The volume per atom of Zr2Hf3TiN6 (Cm) is to be brought to 11.559 Å³, within 0.006 Å³, by choosing the strain along [100] under uniaxial stress. MACE-MPA-0 calculations in MACE are used. Runs can be made at -1, -0.5, 0, +0.5 and +1 % only.

The first run is made at +1 %. The result is 11.615 Å³. So far the value was too high. The search moved to 0 % because stretching a crystal usually gives it more volume. This run gave 11.559 Å³. The result lies within the tolerance. No further runs were needed.